At which pressure does GaBSbP (P3m1) have a mean nearest-neighbour distance of 2.10 Å, within 0.01 Å? We answer this question with PET-OMAD-S calculations in UPET. For this question, the available settings are 0, 1.5, 3 and 6 GPa, and we cannot compute any values in between.

We start at 3 GPa and obtain 2.12 Å. The current value is too high, and pressure usually brings the atoms closer together. The next setting is therefore 6 GPa. It returns 2.10 Å. The search stops here, with two runs in total, because this value matches 2.10 Å closely enough.